Biaxial strain in the (100) plane and the minimum direct gap of CdPb3Se4 (C2/m)

Calculations with r2SCAN in VASP are used to locate the biaxial strain in the (100) plane at which the minimum direct gap of CdPb3Se4 (C2/m) equals 1.305 eV to within 0.010 eV. Runs are available only at -1.5, 0, +1.5 and +3 %.

Run 1 at 0 %: 1.180 eV. The value falls short of the target. With a single point the direction is unknown, so the next run is at -1.5 %, giving 1.087 eV.

The last two results, joined by a straight line, point to about +2.0 %. We run the nearest available setting, +1.5 %, and obtain 1.250 eV. From the last two runs, a straight line places the target at roughly +2.5 %, so the nearest available setting, +3 %, is run next and gives 1.299 eV. The result matches the target of 1.305 eV within the tolerance, so the search stops after four runs.